### Share of Se replaced by S as a control on the density of Zn2TeSe (P-4m2)

We search for the share of Se replaced by S that brings the density of Zn2TeSe (P-4m2) to 5.58 g/cm³ within 0.02 g/cm³, using PET-OMAD-S in UPET. Runs are available at 0, 25, 50, 75 and 100 % and at no other setting.

The first run, at 100 %, gives 5.16 g/cm³. With the first run at an end setting already too low, the search continues in the one direction left open. It tries 75 % and obtains 5.27 g/cm³. The linear estimate from the last two runs points to about 5 %, so we run at 0 %, the closest available setting. It yields 5.57 g/cm³. The result lies within the tolerance, which ends the search after three runs.